Exercise: at which biaxial strain in the (100) plane does the volume per atom of Si3Ge4Sn (Cm) reach 22.34 Å³, within 0.06 Å³? We answer this with calculations using PBEsol in the unnamed code. Only the following settings can be computed: -1.5, -0.75, 0, +0.75 and +1.5 %.

The first run is at +1.5 %. It gives 23.50 Å³.

The value so far is too high. We know that stretching a crystal usually gives it more volume. So the next setting is +0.75 %, on the side this points to. It gives 23.21 Å³.

Fit a straight line to the last two points. The target falls at about −1.50 %. So the next run is at −1.5 %. It gives 22.37 Å³.

The result lies within the tolerance. We are done after three runs.

The next table sums up every run described above. The order is the order of the runs.

```
strain (%)  volume per atom (Å³)
1.5                        23.50
0.75                       23.21
−1.5                       22.37
```